## Thickness of a film with (10-10) faces required for a target surface energy in TiNbAlC (P-3m1)

At which thickness of a film with (10-10) faces does TiNbAlC (P-3m1) have a surface energy of 2.799 J/m², within 0.010 J/m²? This is determined with PBEsol calculations in Quantum ESPRESSO. The answer must come from runs at 5.3, 8, 10.6 and 13.3 Å, since these are the only settings that can be computed.

Run 1 is at 8 Å: 2.942 J/m².

Above target, direction unknown. Next run at 5.3 Å: 2.795 J/m². The target is met within the tolerance, which ends the search.